For Zr3Hf2CN4 (R-3m), the biaxial strain in the (0001) plane is changed until the mean nearest-neighbour distance comes to 2.277 Å, within 0.001 Å. Method: PBEsol. Program: VASP 6.6.1. Runs are available only at -1, -0.5, 0, +0.5 and +1 %.

The first run is at -1 %. It gives 2.263 Å. The value is too low, and stretching a crystal usually moves its atoms apart. So 0 % comes next. It gives 2.272 Å. By a straight line through the last two results, the target lies near +0.56 %. So the next run is at +0.5 %. It gives 2.277 Å. This meets the target of 2.277 Å. No further runs.